The task here is to find the biaxial strain in the (0001) plane at which the volume per atom of TiCu (WC type) comes to 13.35 Å³, within 0.02 Å³. We answer it by calculation with PBEsol in GPAW. Only a discrete set of settings can be examined here, namely -2.4, -1.6, -0.8 and 0 %.

Starting at 0 %, we find 13.82 Å³. It helps here to recall that stretching a crystal usually gives it more volume. The value obtained so far is too high, so the next run uses -0.8 %, on the side this indicates, and yields 13.67 Å³. A linear estimate from the last two runs places the target near -2.51 %. We take the nearest available setting, -2.4 %, and obtain 13.35 Å³. The target of 13.35 Å³ is thus met within the tolerance, and the search ends.